Pressure required for a target minimum optical phonon frequency in Ni2SeS (P-6m2)

Task: find the pressure at which the minimum optical phonon frequency of Ni2SeS (P-6m2) reaches 106.3 cm⁻¹, within 0.4 cm⁻¹. Calculations with PBEsol in VASP answer this. Calculations can be set up at 0, 1.5, 3 and 4.5 GPa and at no other settings.

The search begins at 0 GPa, with a result of 98.0 cm⁻¹. The opening run at the end of the available range fell short of the target. With one side excluded, 1.5 GPa is tried next. It gives 101.1 cm⁻¹. From a straight line through the last two points, the target lies near 4.0 GPa. At 4.5 GPa, the nearest setting, the result is 106.5 cm⁻¹. The result lies within the tolerance, and no further runs are needed.

The following table summarizes each run in the sequence in which it was carried out.

```
pressure (GPa)  min. optical phonon at Γ (cm⁻¹)
0                                          98.0
1.5                                       101.1
4.5                                       106.5
```